The aim is to find, among 13 crystals that contain indium, one with a volume per atom of 29.264 Å³ (tolerance 0.600 Å³). Each candidate is calculated in turn with PET-OMat-S in UPET 0.3.1. Known beforehand for each candidate is its mean atomic mass:

| candidate | structure | mean atomic mass (u) |
|---|---|---|
| Sc2InBN4 | P3m1 | 33.9 |
| V2InTlO6 | R3 | 51.7 |
| AlGaIn2SbP3 | Pmm2 | 67.6 |
| In2AsP | Pmn2_1 | 83.9 |
| SmInRh2Bi | I4mm | 136.0 |
| In4PN3 | P3m1 | 66.5 |
| In5AsP3N | Cm | 75.6 |
| Sc2InNi2 | P4/mbm | 64.4 |
| YSc4InN6 | P4mm | 39.0 |
| In3SbP2 | P3m1 | 88.0 |
| Al2InAs3 | Imm2 | 65.6 |
| Ga3InN4 | Pm | 47.5 |
| LiIn2Pd | Heusler | 85.8 |

The choice is guided by earlier results for crystals that contain indium, where a higher mean atomic mass mostly came with a larger volume per atom.

1. The first run, for Sc2InBN4, gives 13.058 Å³.
2. Too low, so next a crystal with a higher mean atomic mass: In3SbP2 (88.0 u), which gives 29.605 Å³.

This crystal meets the target within the tolerance. Total: two runs.